Step by step: screening crystals that contain gallium for their minimum direct gap

We want to find, among 15 crystals that contain gallium, a crystal with a minimum direct gap of 0.392 eV, allowing 0.060 eV either way. The minimum direct gap is calculated for one candidate after another with AM05 in SIESTA 5.4.2. Earlier calculations give the volume per atom for every candidate, as shown in the following table.

\begin{tabular}{lrr}
\hline
candidate & structure & volume per atom (Å³) \\
\hline
Ga2InN3 & I-4m2 & 12.9 \\
GaIn4BN6 & P3 & 13.0 \\
AlGaIn2N4 & I-4 & 13.2 \\
GaInAsP & Pmm2 & 24.4 \\
GaAlSb2 & R3m & 29.4 \\
AlGaAg2S4 & I-4 & 21.2 \\
GaInN2 & C2/m & 11.2 \\
GaP & wurtzite & 20.5 \\
Al6GaAs6N & Cm & 20.9 \\
GaP & R-3m & 20.7 \\
AlGa2Sb3 & Cm & 29.4 \\
AlGa2N3 & Cm & 11.2 \\
AlGa5P6 & P3m1 & 20.5 \\
Ga2SbP & P-4m2 & 24.7 \\
GaCuO2 & R-3m & 11.0 \\
\hline
\end{tabular}

Among crystals that contain gallium, earlier results show that the minimum direct gap is mostly smaller when the volume per atom is larger. This guides our choice of candidate.

First up is AlGaAg2S4, for which we obtain 1.597 eV.

We are above the target, so we go to GaAlSb2, whose volume per atom of 29.4 Å³ is larger. This gives 0.358 eV.

We are now close enough to the target of 0.392 eV, and this crystal is the one we wanted.